**Setting the Fermi velocity of TiTaC2 (R-3m) through adjustment of the shear strain between [11-20] and [0001]**

This section determines, by PBEsol calculations in GPAW, the shear strain between [11-20] and [0001] that brings the Fermi velocity of TiTaC2 (R-3m) to 6.795 ×10⁵ m/s with a tolerance of 0.006 ×10⁵ m/s. Only the settings 0, +1.8, +3.6 and +5.4 % are available for these runs.

Starting at 0 % yields 6.807 ×10⁵ m/s.

Next is +1.8 %, which gives 6.778 ×10⁵ m/s. It was chosen because the first run, at an extreme of the range, gave a value above the target, so only one side of the range was left to search.

Linear interpolation between the results for 0 % and +1.8 % reaches the target of 6.795 ×10⁵ m/s at about +0.7 %, which is not an available setting. Neither neighbour lies within tolerance, and the nearer result is that of 0 %, at 6.807 ×10⁵ m/s.